Finding a crystal with a wanted effective electron mass among crystals of three elements

Using r2SCAN+D3(BJ) in VASP, we will calculate the effective electron mass of 11 crystals of three elements one by one until we find one at 0.61 mₑ, allowing a deviation of 0.02 mₑ. As a preparation step, all crystal structures were relaxed with PBEsol. Here is the minimum direct gap of every candidate, taken from earlier calculations:

| candidate | minimum direct gap (eV) |
|---|---|
| Sn2CO6 (C222) | 2.3 |
| Li4SiO4 (Cmcm) | 6.1 |
| CsInSe3 (P2_1/c) | 1.8 |
| CdSnO3 (R32) | 1.2 |
| MgSiO3 (C2/m) | 5.5 |
| SrCaO2 (Pnma) | 3.7 |
| AlIn4Sb5 (R3m) | 0.4 |
| CdPbTe2 (P3m1) | 1.7 |
| Sn5PbC6 (P3m1) | 0.6 |
| SiGe5N8 (I-4) | 2.9 |
| LaCuO2 (R-3m) | 2.8 |

Earlier results for crystals of three elements show that those with a larger minimum direct gap mostly have a larger effective electron mass. We can use this to guide the choice. The first candidate is Sn5PbC6, and its effective electron mass comes out as 0.06 mₑ. That falls short, so the next candidate is MgSiO3, with a larger minimum direct gap of 5.5 eV. Its result is 0.40 mₑ. Because the result is too low, we choose Li4SiO4, whose minimum direct gap of 6.1 eV is larger. Its result is 0.61 mₑ. This is the crystal we were looking for, so the search is finished.